# Screening gallium-doped crystals by substitution energy

Using VASP 6.6.1 with r2SCAN, we calculate the substitution energy of 11 gallium-doped crystals, one at a time, looking for a value of 0.26 eV within 0.06 eV. The following table gives the change in volume per atom for each candidate, as found in earlier calculations.

| candidate | crystal structure | defect | change in volume (%) |
|---|---|---|---|
| CdSnAs2 | I-42d | Ga-doped, cell of 32 atoms | -1.663 |
| ZnCd3Se4 | P-43m | Ga-doped, cell of 32 atoms | 1.309 |
| Mg2AlIN2 | I-4m2 | Ga-doped, cell of 30 atoms | 0.136 |
| Si7Ge | P2_1/m | Ga-doped, cell of 32 atoms | 0.438 |
| AlInSbAs | R3m | Ga-doped, cell of 28 atoms | -0.112 |
| Cu2ZnSnS4 | I-42m | Ga-doped, cell of 32 atoms | -1.652 |
| Mg | fcc | Ga-doped, cell of 27 atoms | -1.443 |
| TaGe2B | P3m1 | Ga-doped, cell of 36 atoms | -0.002 |
| TiTaAl12Mo2 | I4/mmm | Ga-doped, cell of 32 atoms | 0.035 |
| ZrCuSi2 | P4/nmm | Ga-doped, cell of 32 atoms | 0.483 |
| Mg2InAgTe4 | I-42m | Ga-doped, cell of 32 atoms | -1.270 |

For gallium-doped crystals, previous calculations suggest that the change in volume per atom and the substitution energy tend to rise together. We choose the next candidate on that basis.

The first candidate is Ga-doped ZrCuSi2, whose substitution energy comes out at 0.36 eV. Too high. A smaller change in volume per atom should help, so Ga-doped Si7Ge is next, with a change in volume per atom of 0.438 %. It gives 0.61 eV. Against expectation, the result for Ga-doped Si7Ge is further from the target. This shows that the change in volume per atom alone does not determine the outcome. We continue the search. To bring the value down, we pick a crystal with a smaller change in volume per atom: Ga-doped TiTaAl12Mo2, at 0.035 %. This gives 0.29 eV. This is the crystal we were looking for, so the search stops here.